**Pressure as a handle on the Fermi velocity of Ru (hcp)**

The question here is which pressure brings the Fermi velocity of Ru (hcp) to 7.099 ×10⁵ m/s, with a tolerance of 0.010 ×10⁵ m/s. The runs were done with vdW-DF-cx in Quantum ESPRESSO. Keep in mind that runs can be done only at 0, 2, 4 and 8 GPa.

We start at 2 GPa and obtain 7.042 ×10⁵ m/s. This is too low, and one run does not tell us which way to go. A second run at 8 GPa gives 7.195 ×10⁵ m/s. A straight line through the two latest results hits the target at about 4.2 GPa. The closest setting is 4 GPa, with a result of 7.094 ×10⁵ m/s. The result lies within the tolerance, and the search is done after three runs.